# Tuning the strain normal to the plane of Ba3ZrTi2O9 (P4/mmm) by biaxial strain in the (001) plane

Aim: the biaxial strain in the (001) plane that brings the strain normal to the plane of Ba3ZrTi2O9 (P4/mmm) to 0.4 %, within 0.1 %. Method: rigid-ion Morse in LAMMPS 22 Jul 2025. The protocol allows runs at -1, -0.5, +0.5 and +1 % and at no other settings.

I begin with a run at +1 % and obtain -0.8 %. The last run left the value too low. Given that a crystal that is stretched in a plane usually gets thinner across it, the next setting should be +0.5 %. With it I get -0.4 %.

From a straight line through the last two results, I expect the target near -0.50 %. At -0.5 %, the nearest setting I can use, the result is 0.4 %. That meets the target of 0.4 % within the tolerance, and the search ends after three runs.